Picking a crystal by its change in volume per atom: a look at niobium-doped crystals that contain oxygen

Which of 13 niobium-doped crystals that contain oxygen has a change in volume per atom of 1.810 %, within 0.100 %? To find out, we calculate the change in volume per atom with r2SCAN in the unnamed code, one candidate at a time.

The distance to the site's neighbours of every candidate is known from previous calculations. Here they are:

| candidate | crystal structure | defect | mean distance to neighbours (Å) |
|---|---|---|---|
| PbO2 | Pa-3 | Nb-doped, cell of 48 atoms | 2.015 |
| Ni2SiO4 | spinel | Nb-doped, cell of 28 atoms | 1.888 |
| Hf3SiO8 | Immm | Nb-doped, cell of 48 atoms | 2.060 |
| BaSrZr2O6 | I-42m | Nb-doped, cell of 40 atoms | 2.040 |
| ZrO2 | P4_2/nmc | Nb-doped, cell of 24 atoms | 2.004 |
| Ba4Ta2O9 | P6_3/m | Nb-doped, cell of 30 atoms | 1.882 |
| Zr2HfTiO8 | I-42m | Nb-doped, cell of 60 atoms | 2.173 |
| TaAlO4 | Pbcn | Nb-doped, cell of 48 atoms | 2.005 |
| ZrHf2TiO8 | I-4 | Nb-doped, cell of 24 atoms | 2.172 |
| LaVO4 | I4_1/amd | Nb-doped, cell of 36 atoms | 1.841 |
| Sr2AlMoO6 | Fm-3m | Nb-doped, cell of 40 atoms | 1.982 |
| MnSnO3 | R-3 | Nb-doped, cell of 40 atoms | 2.062 |
| Li5TaO5 | C2/m | Nb-doped, cell of 66 atoms | 1.987 |

Among niobium-doped crystals that contain oxygen, a larger distance to the site's neighbours has mostly gone together with a smaller change in volume per atom in earlier results. That helps decide which candidate to try.

The first candidate is Nb-doped TaAlO4, with a change in volume per atom of 0.032 %.

The value lies below the target. A crystal with a smaller distance to the site's neighbours should help, so Nb-doped Ni2SiO4 (1.888 Å) is next, giving 4.514 %.

Drawing a straight line through the last two points suggests a distance to the site's neighbours of roughly 1.959 Å. The nearest remaining candidate is Nb-doped Sr2AlMoO6 (1.982 Å), which gives 0.620 %.

Here the search runs out of options. The results and the rule behind the search agree that the distance to the site's neighbours should lie between 1.888 Å and 1.982 Å, and no candidate we have not yet tried comes within those bounds. For comparison, Nb-doped Sr2AlMoO6 got closest, at 0.620 %.